Which of the crystals that contain aluminium has the wanted minimum optical phonon frequency

The aim is to find, among 13 crystals that contain aluminium, one with a minimum optical phonon frequency of 25.0 cm⁻¹, within 4.0 cm⁻¹. Candidates are calculated one by one with PBEsol in VASP. The mean atomic mass of each candidate is already known:

\begin{tabular}{lrr}
\hline
candidate & structure & mean atomic mass (u) \\
\hline
AlGa4AsP4 & R3m & 50.47 \\
Al4GaAs5 & I-4 & 55.23 \\
AlIn2SbN2 & Imm2 & 67.73 \\
ScAlInN3 & C2/m & 38.13 \\
AlGa4P5 & R3m & 46.07 \\
Al3Ga2InSb6 & P3m1 & 88.81 \\
Sc4AlN5 & Immm & 27.68 \\
Mg2AlAgTe4 & I-42m & 86.73 \\
AlGa3As3P & Pm & 61.49 \\
TiAl2 & P-3m1 & 33.94 \\
Al2CuAuS4 & I-4 & 55.34 \\
Al2Ni2Cu & I4/mmm & 46.98 \\
RbHf2AlO6 & P4/mmm & 56.54 \\
\hline
\end{tabular}

In earlier results for crystals that contain aluminium, mean atomic mass and minimum optical phonon frequency mostly move in opposite directions. A candidate with a higher mean atomic mass is therefore expected to have a lower minimum optical phonon frequency.

For Al2Ni2Cu, the first candidate, the minimum optical phonon frequency comes out as 145.0 cm⁻¹. Since the value is too high, Al3Ga2InSb6 is tried next for its higher mean atomic mass of 88.81 u. It gives 25.1 cm⁻¹. The result lies within the tolerance, so this is the crystal being sought.